To find at which pressure the volume per atom of Ba2SiO4 (Pnma) comes to 15.388 Å³, within 0.060 Å³, we ran calculations with PBEsol in Quantum ESPRESSO 7.5. The available settings are limited to 0, 2, 4 and 8 GPa, and no runs are possible between or beyond them.

Starting at 0 GPa, the calculation gives 15.764 Å³.

The value so far is too high. Since pressure lowers the volume per atom, the next run moves to 2 GPa, which gives 15.389 Å³. That result is close enough to 15.388 Å³, and the search stops.